Target: a substitution energy of 0.4 eV, within 0.1 eV. Candidates: 12 antimony-doped crystals. Each is calculated in turn with PBEsol in VASP 6.6.1.

From earlier calculations, the candidates have the following values of distance to the site's neighbours.

```
candidate,crystal structure,defect,mean distance to neighbours (Å)
GeO2,P4_2/mnm,"Sb-doped, cell of 24 atoms",2.02
Ge3Sn3N8,P-6,"Sb-doped, cell of 28 atoms",2.03
NiO,R-3m,"Sb-doped, cell of 28 atoms",2.26
Hf3Sn3N8,R-3m,"Sb-doped, cell of 28 atoms",2.15
CaIn2Si2,Cmm2,"Sb-doped, cell of 30 atoms",2.93
CoNi3Si8,Pmmm,"Sb-doped, cell of 24 atoms",2.45
Be2SiGeP4,I-4,"Sb-doped, cell of 32 atoms",2.43
Si4Ge3Sn,P3m1,"Sb-doped, cell of 32 atoms",2.58
SnS2,–,"Sb-doped, sheet, cell of 36 atoms",2.90
BaSrHfTiO6,I-4,"Sb-doped, cell of 40 atoms",1.98
SnC,P3m1,"Sb-doped, cell of 30 atoms",2.16
Sn,P6_3/mmc,"Sb-doped, cell of 36 atoms",2.89
```

For antimony-doped crystals, earlier results indicate that the substitution energy is mostly lower where the distance to the site's neighbours is larger. The search uses this to decide which candidate to try.

The search starts with Sb-doped BaSrHfTiO6. The result is 6.1 eV.

This is too high. The next candidate is Sb-doped CaIn2Si2, whose distance to the site's neighbours is larger, at 2.93 Å. It gives −0.5 eV.

Linear estimate: a distance to the site's neighbours of about 2.80 Å. Nearest remaining candidate: Sb-doped Sn, with 2.89 Å. Result: 0.5 eV.

This is the crystal searched for. The search ends.